Which of the crystals that contain nitrogen has the band gap we want

Here the search runs over 9 crystals that contain nitrogen: the aim is a band gap of 2.613 eV, within 0.100 eV, and each candidate is calculated on its own with vdW-DF-C09 in SIESTA. The mean atomic mass of each candidate is already known, and is listed below.

| candidate | structure | mean atomic mass (u) |
|---|---|---|
| In2PN | P-4m2 | 68.66 |
| TiSiN2O | Cc | 23.99 |
| AlB3PN3 | Cm | 16.55 |
| NaN3 | C2/m | 16.25 |
| GaIn3As2N2 | R3m | 74.01 |
| Ge3Sn3N8 | Pm | 49.01 |
| GeSnN2 | Ima2 | 54.84 |
| YAl3N4 | Cm | 28.23 |
| ZnSiN2 | R3m | 30.37 |

Previous results for crystals that contain nitrogen suggest a useful rule: where the mean atomic mass is higher, the band gap is mostly smaller. The search makes use of this.

For ZnSiN2, the first crystal calculated, the band gap is 0.710 eV. Since the value is below the target, a crystal with a lower mean atomic mass comes next. NaN3, whose mean atomic mass is 16.25 u, yields 3.881 eV. Joining the last two results with a straight line gives a mean atomic mass of about 21.90 u for the target, and among the remaining crystals TiSiN2O (23.99 u) lies nearest. Its result is 2.550 eV. This is the crystal being sought, so the search ends here.